We look for the biaxial strain in the (0001) plane that brings the band gap of CaGa2P2 (P6_3/mmc) to 0.40 eV, to within 0.01 eV, with r2SCAN+D4 calculations run in VASP. All crystal structures had been relaxed with PBE before these calculations. Calculations are limited to the settings 0, +0.8, +1.6 and +2.4 %.

A first calculation at 0 % yields 0.47 eV. The first run used an end setting of the range and its result was too high, so only settings on one side remain. The next is +1.6 %, which gives 0.39 eV. That meets the target 0.40 eV within the tolerance. Search complete after two runs.